Biaxial strain in the (110) plane required for a chosen Fermi velocity in CoSi2 (fluorite)

Target: a Fermi velocity of 7.46 ×10⁵ m/s for CoSi2 (fluorite), to within 0.03 ×10⁵ m/s, by varying the biaxial strain in the (110) plane. Calculations were done with LDA in VASP 6.6.1. Only 0, +1, +2 and +3 % can be used as settings for the runs.

At 0 % the result is 7.65 ×10⁵ m/s. Starting from an extreme setting gave a value above the target. That leaves only the settings on one side, and +2 % comes next, at 7.28 ×10⁵ m/s. From the last two runs, a linear estimate gives roughly +1.0 %. The run at +1 %, the closest available, yields 7.48 ×10⁵ m/s. That meets the tolerance, and the search finishes after three runs.